This section searches 13 films that contain phosphorus for an electron affinity of 5.131 eV, with a tolerance of 0.030 eV. The electron affinity of each candidate is computed in turn with GPAW 26.7.0 at the rSCAN level. The crystal structures had been relaxed with PBE before these calculations. The table below lists the band gap of each candidate, taken from earlier calculations.

| candidate | crystal structure | film | band gap (eV) |
|---|---|---|---|
| Al2GaAs2P(100) | I-4m2 | 8.0 Å | 1.427 |
| BP(110) | zinc blende | 20.9 Å | 0.600 |
| Al3SbAsP(11-20) | P3m1 | 8.2 Å | 1.179 |
| AlP(10-10) | wurtzite | 13.5 Å | 2.079 |
| AlB2SbP2(11-20) | P3m1 | 3.6 Å | 1.475 |
| GaP(10-10) | wurtzite | 13.4 Å | 1.647 |
| AlGa2SbP2(11-20) | P3m1 | 8.1 Å | 1.209 |
| AlIn2As2P(010) | Cm | 8.4 Å | 1.574 |
| InBP2(11-20) | R3m | 7.4 Å | 0.751 |
| AlGa2P3(100) | Cmc2_1 | 5.8 Å | 1.463 |
| GaIn2As2P(100) | I-4m2 | 8.4 Å | 1.183 |
| AlGaSbP(11-20) | R3m | 8.3 Å | 1.221 |
| Ga3AsP2(11-20) | P3m1 | 7.9 Å | 1.476 |

For films that contain phosphorus, earlier results indicate that the electron affinity is mostly smaller when the band gap is larger. This rule guided the next choice.

The search begins with Al2GaAs2P(100), which gives 4.199 eV. Since the value is too low, the next candidate should have a smaller band gap. InBP2(11-20) (0.751 eV) is chosen and gives 4.467 eV. The value is below the target, and BP(110), with a smaller band gap of 0.600 eV, is tried next. It gives 5.136 eV. The result matches the target of 5.131 eV, so this is the crystal sought. The search took three runs.